Goal: a formation energy of 0.232 eV/atom, within 0.030 eV/atom. Candidates: 10 crystals of space group Pn-3m. Method: r2SCAN in GPAW, one candidate per run.

The table lists the volume per atom for each candidate. These values come from earlier calculations.

```
candidate	volume per atom (Å³)
Cu2O	12.920
Hg3P2	25.175
Hg3Sb2	31.906
Mg3Sb2	28.930
Zn3As2	20.044
Mg3P2	21.529
Zn3Sb2	24.628
Zn3P2	17.937
Mg3As2	23.450
Cd3Sb2	30.687
```

Earlier results for crystals of space group Pn-3m give a useful rule. A larger volume per atom mostly comes with a higher formation energy. So the volume per atom guides the choice.

The first candidate is Cd3Sb2. Its formation energy comes out at 0.060 eV/atom. The result is below the target. Next: a crystal with a larger volume per atom, namely Hg3Sb2 (31.906 Å³). Result: 0.234 eV/atom. This is the crystal we wanted. It took two runs.